### Searching among crystals that contain gallium for a chosen maximum zone-centre phonon frequency without LO shift

Which of these 12 crystals that contain gallium has a maximum zone-centre phonon frequency without LO shift of 434.2 cm⁻¹, within 20.0 cm⁻¹? To find out, we calculate the maximum zone-centre phonon frequency without LO shift candidate by candidate, with MACE-MPA-0 in MACE 0.3.16. Before starting, it helps to recall the mean nearest-neighbour distance of the candidates, known from earlier calculations:

| candidate | structure | mean nearest-neighbour distance (Å) |
|---|---|---|
| Ga2CO | R-3m | 2.16 |
| ScGaCu2S4 | I-42m | 2.34 |
| Al4Ga2As5P | P3m1 | 2.46 |
| Al2GaIn3Sb6 | P-4m2 | 2.74 |
| NaGaO2 | P6_3/mmc | 2.06 |
| GaBiN2 | R-3m | 2.30 |
| Ga4As3P | Pmm2 | 2.43 |
| Al3Ga3AsP5 | P3m1 | 2.39 |
| GaBiO3 | I4/mcm | 2.09 |
| GaFeNiPt | F-43m | 2.61 |
| Y3Sc2GaN6 | C2/m | 2.28 |
| ScGa3 | Cu3Au type | 2.92 |

The choice is guided by what earlier results show for crystals that contain gallium. Within this group, a larger mean nearest-neighbour distance mostly comes with a lower maximum zone-centre phonon frequency without LO shift. We begin with Al4Ga2As5P, which gives 389.1 cm⁻¹. We are below the target, and a crystal with a smaller mean nearest-neighbour distance comes next: Al3Ga3AsP5, at 2.39 Å. Its result is 421.6 cm⁻¹. With this, the target of 434.2 cm⁻¹ is met, and the search among the crystals ends.